The Debye temperature of 10 crystals that contain tungsten is calculated one candidate at a time, with PET-OMat-S in UPET 0.3.1, until one reaches 281.1 K within 10.0 K.

Known mean atomic mass of the candidates:

| candidate | mean atomic mass (u) |
|---|---|
| Zr2WMo3N6 (P3m1) | 61.5 |
| WP2 (P-6m2) | 81.9 |
| NbW (Cmmm) | 138.4 |
| TiWGe2 (Pmm2) | 94.2 |
| W3MoSi7Ge (Pm) | 76.4 |
| NiPtW2 (Pmmm) | 155.4 |
| ZnCd2WN4 (Pc) | 66.3 |
| PtW (P4/nmm) | 189.5 |
| WN2 (P-6m2) | 70.6 |
| Mg2WGeO6 (R3) | 40.1 |

Within crystals that contain tungsten, earlier results show mean atomic mass and Debye temperature mostly moving in opposite directions, a higher mean atomic mass with a lower Debye temperature. This guides the search.

The first candidate is NiPtW2, with a Debye temperature of 303.6 K. The value lies above the target, so PtW is chosen for its higher mean atomic mass, 189.5 u. It yields 276.1 K. Result for PtW: 276.1 K. This meets the target of 281.1 K.